# Crystals that contain oxygen: a search on density

There are 14 crystals that contain oxygen to choose from. We want one whose density is 7.39 g/cm³, to within 0.20 g/cm³. The density is calculated for each candidate in turn, with SevenNet 0.13.0 at the SevenNet-l3i5 level. For all candidates, the mean atomic mass is known in advance:

```
candidate                  mean atomic mass (u)
BaCa2Ta3O9 (P-3m1)                           60
ZrHfO4 (I-4m2)                               56
NaTaO3 (cubic perovskite)                    50
BiFeO3 (R3m)                                 63
HfCdO3 (R3c)                                 68
ZnPbSb4O12 (P-31m)                           53
BaSr2Ti3O9 (P-3m1)                           40
BaSn3Pb2O9 (P4/mmm)                          70
Ti2SO3 (Amm2)                                29
HgSnCO (R3m)                                 87
BaSc2Si2O8 (P-3)                             32
ZnBi2O6 (P4_2/mnm)                           64
Ba3TiNb2O9 (P-3m1)                           53
LiCuO (Cmme)                                 29
```

Among crystals that contain oxygen, a higher mean atomic mass mostly goes with a higher density. This comes from earlier results. It helps us pick the next candidate.

We start with BaSn3Pb2O9. The result is 8.16 g/cm³. Above target. The next choice is ZnBi2O6, with a lower mean atomic mass of 64 u. Its result is 7.91 g/cm³. Too high. We move to a lower mean atomic mass and try ZrHfO4 (56 u). The result is 6.36 g/cm³. Drawing a straight line through the last two results gives a mean atomic mass of about 61 u. We pick BaCa2Ta3O9, whose mean atomic mass of 60 u is closest. It gives 7.44 g/cm³. This crystal meets the target of 7.39 g/cm³ within the tolerance. We stop here, after four runs.